## Locating, among crystals that contain gold, a crystal of given product of resistivity and mean free path

Among 9 crystals that contain gold, I looked for one with a product of resistivity and mean free path of 10.31 ×10⁻¹⁶ Ω m² within 0.10 ×10⁻¹⁶ Ω m², calculating the product of resistivity and mean free path with r2SCAN in the unnamed plane-wave code for one candidate at a time.

From earlier calculations, I compiled the volume per atom of all candidates, as listed below.

| candidate | volume per atom (Å³) |
|---|---|
| AuPd3 (Cu3Au type) | 15.549 |
| CuAuPdSn2 (P3m1) | 19.031 |
| Au3Pt (I4/mmm) | 16.915 |
| AuSn (P2_1/m) | 22.166 |
| InAu2Pd (I-4m2) | 17.471 |
| In2Ni2Au (P3m1) | 16.848 |
| In4CuAu (P4/mmm) | 22.207 |
| CuAu3 (Pmm2) | 16.261 |
| AgAu3 (Cu3Au type) | 17.414 |

Among crystals that contain gold, a larger volume per atom has in earlier calculations mostly gone together with a larger product of resistivity and mean free path, and I relied on this to choose the next candidate.

My first calculation was for Au3Pt, giving 11.06 ×10⁻¹⁶ Ω m². With the result too high, I selected CuAu3, which has a smaller volume per atom of 16.261 Å³. It yielded 8.59 ×10⁻¹⁶ Ω m². A linear estimate from the last two results places the target near a volume per atom of 16.716 Å³. The nearest remaining candidate is In2Ni2Au, with 16.848 Å³, which gave 10.27 ×10⁻¹⁶ Ω m². This matches the target of 10.31 ×10⁻¹⁶ Ω m² within the tolerance, so the search ended here after three runs.